To establish the strain along [001] under uniaxial stress at which the uniaxial stress of CoNiSi4 (P4/mmm) equaled 1.165 GPa to within 0.200 GPa, a series of PBE calculations was run in SIESTA 5.4.2. Only the settings -1.5, -0.75, +0.75 and +1.5 % were available for the calculations.

The starting point was -1.5 %, with a result of -2.170 GPa. Because more stretching needs more tensile stress and the last result was too low, the search proceeded to -0.75 %. This run gave -1.061 GPa. A linear estimate based on the last two runs gave about +0.76 %, and the next calculation was made at the nearest setting, +0.75 %. It gave 0.881 GPa. The previous step moved toward the target without reaching it. A run further along, at +1.5 %, yielded 1.662 GPa. The search ended without a match. The neighbouring settings +0.75 % and +1.5 % bracketed the target of 1.165 GPa, yet both results were outside the tolerance. +0.75 % came closest, at 0.881 GPa, and a straight line between the two results reached the target at roughly +1.02 %.

Each run reported above appears in the table below, listed in the order in which it was made.

```
strain (%)  uniaxial stress (GPa)
-1.5                       -2.170
-0.75                      -1.061
0.75                        0.881
1.5                         1.662
```